We want to find the strain along [110] under uniaxial stress that brings the transverse strain of CoNiSi4 (I4_1/amd) to -0.27 %, with a tolerance of 0.05 %, using MACE-MPA-0 calculations in MACE. Only the settings -1.6, -0.8, +0.8 and +1.6 % are open to calculation, so the search proceeds over this list alone.

Starting at -0.8 %, we find 0.29 %. So far the value is too high. Since a crystal that is stretched in one direction usually shrinks across it, the next setting should lie on the side that corrects this, and we therefore try +1.6 %, which gives -0.50 %. A linear estimate from the last two points puts the target at roughly +0.90 %, so the next run is at +0.8 %, the nearest setting we can use. It yields -0.25 %. That is close enough to -0.27 % to meet the tolerance, and the search is therefore finished.